### Biaxial strain in the (0001) plane required for a target volume per atom in WMoTe2Se2 (P-6m2)

The question here is at which biaxial strain in the (0001) plane the volume per atom of WMoTe2Se2 (P-6m2) reaches 22.30 Å³, within 0.05 Å³. Calculations with PET-OMat-S+D3(BJ) in UPET are used to answer it. The available settings are limited to -0.75, 0, +0.75 and +1.5 %, and no runs are possible between or beyond them.

The search begins at +0.75 %. The result is 22.20 Å³.

So far the result is too low. It is known that stretching a crystal usually gives it more volume, and this points to +1.5 % as the next setting. That run gives 22.43 Å³.

Between +0.75 % and +1.5 %, two adjacent settings, the result passes through 22.30 Å³, yet neither setting lands within the tolerance. The closest result is 22.20 Å³, from +0.75 %. A linear estimate places 22.30 Å³ at roughly +1.08 %.